For MgSiO3 (R-3), the question is which pressure yields an elastic constant C11 of 457.10 GPa, within 3.00 GPa. The answer is sought through PBEsol calculations performed with VASP. The admissible settings are limited to 0, 3, 6, 9 and 12 GPa.

At 0 GPa, the initial calculation yields 438.39 GPa. An extreme setting was used for the first run, and the resulting value fell short of the target. The remaining settings all lie on one side of it. Of these, 6 GPa came next and gave 473.24 GPa. A straight line through the last two runs reaches the target at about 3.2 GPa. The nearest available setting, 3 GPa, gives 455.87 GPa. The value is sufficiently close to the target of 457.10 GPa, and the search is complete after three runs.

The complete record of runs, in the order in which they were made, is as follows.

\begin{tabular}{lr}
\hline
pressure (GPa) & C11 (GPa) \\
\hline
0 & 438.39 \\
6 & 473.24 \\
3 & 455.87 \\
\hline
\end{tabular}